## Screening crystals of space group P-4m2 for a target band gap

Candidates from 11 crystals of space group P-4m2 are calculated one by one with rSCAN in VASP until one has a band gap of 0.596 eV within 0.100 eV. Before the calculations, each structure was relaxed with PBE.

The mean atomic mass of each candidate is already known:

| candidate | mean atomic mass (u) |
|---|---|
| GaAlSb2 | 85.1 |
| In4SbAsP2 | 89.7 |
| LuTaN2F2 | 70.3 |
| Ta2Ga3Ag3 | 111.8 |
| YTaN2F2 | 56.0 |
| Fe2Co3Pt3 | 109.2 |
| ZrTi3O8 | 30.2 |
| MgZnTe2 | 86.2 |
| Li2VTe2 | 64.0 |
| ZrTiS4 | 44.6 |
| ScTaFe3Pt3 | 122.3 |

Among crystals of space group P-4m2, a higher mean atomic mass has mostly gone with a smaller band gap in earlier results. The choice is guided by this.

The first candidate, In4SbAsP2, gives 0.000 eV. Too low. The next candidate has a lower mean atomic mass: LuTaN2F2, at 70.3 u, gives 2.513 eV. Linearly, the last two results point to a mean atomic mass of about 85.1 u. Among the remaining candidates, GaAlSb2 (85.1 u) is closest. It gives 0.625 eV. The search therefore ends here, with this crystal as the one sought.